The biaxial strain in the (100) plane at which HfTiPb2O6 (P4mm) reaches a target density

We search for the biaxial strain in the (100) plane that sets the density of HfTiPb2O6 (P4mm) to 8.935 g/cm³ within 0.020 g/cm³. Each run uses MACE-MPA-0 in MACE. Calculations are available only at -1.5, -0.75, 0, +0.75 and +1.5 %.

We begin with 0 %, which gives 8.760 g/cm³. The result to date is too low. The next step follows from the fact that stretching a crystal usually lowers its density. Setting -1.5 % gives 8.939 g/cm³. The result 8.939 g/cm³ at -1.5 % lies within the tolerance. The search ends after two runs. Interpolating the runs, we estimate that -1.466 % would give exactly 8.935 g/cm³.